Among 12 crystals of space group Cc, I searched for a minimum direct gap of 4.1 eV within 0.2 eV, running GLLB-SC in GPAW 26.7.0 for one candidate at a time. Geometries come from an earlier relaxation with r2SCAN.

Known beforehand for each candidate is its mean atomic mass:

\begin{tabular}{lr}
\hline
candidate & mean atomic mass (u) \\
\hline
AlGa2N3 & 35 \\
Ga3As2P & 65 \\
Cu2SiSe3 & 65 \\
Ca2MgTe3 & 81 \\
Na4SnO3 & 32 \\
ZnSiAsP & 50 \\
AlB2N3 & 15 \\
Ga2Se3 & 75 \\
Ge2SiN4 & 33 \\
TiGeN2O & 33 \\
SnSeS & 77 \\
Si5GeN8 & 23 \\
\hline
\end{tabular}

The choice is guided by earlier results for crystals of space group Cc, where a higher mean atomic mass mostly came with a smaller minimum direct gap.

I started with Si5GeN8. Result: 6.6 eV.

Too high, so next a crystal with a higher mean atomic mass: ZnSiAsP (50 u), which gives 2.0 eV.

Fitting a line through the last two results gives a mean atomic mass of roughly 38 u. Of the remaining crystals, AlGa2N3 comes closest with 35 u, and gives 4.1 eV.

That is close enough to 4.1 eV to be within the tolerance, so this crystal is the one sought.